Among 11 crystals that contain tin, which one reaches a volume per atom of 18.629 Å³, within 0.500 Å³? Candidates are calculated one by one with PBEsol in VASP 6.6.1. Already known for every crystal is the mean atomic mass, given in the table below.

```
candidate  structure  mean atomic mass (u)
ZrSn3O6       P4/mmm                 54.33
CaCoNiSn2      I-4m2                 79.02
GeSn4C3         Amm2                 72.94
InCdAu2Sn      P-6m2                147.98
TaSnPb2O6     P4/mmm                 81.01
CsKSn2Br6     P4/mmm                 88.89
Mn2ReSnC      P4/mmm                 85.36
BaTi2SnO6       Imm2                 44.78
Zn2SnO4       spinel                 44.78
TbSnAs         P-6m2                117.52
Mn6InSnC2     P4/mmm                 58.72
```

To pick the next candidate, it helps that earlier results for crystals that contain tin show the volume per atom mostly rising with the mean atomic mass: a higher mean atomic mass tends to mean a larger volume per atom. A first run on ZrSn3O6 yields 13.743 Å³. With the last result too low, CaCoNiSn2 follows (mean atomic mass 79.02 u, which is higher), and it gives 19.715 Å³. The last two results, joined by a straight line, reach the target at a mean atomic mass of about 74.53 u. So next is GeSn4C3, with 72.94 u, giving 18.783 Å³. With that, the search is over, since this crystal meets the target within tolerance.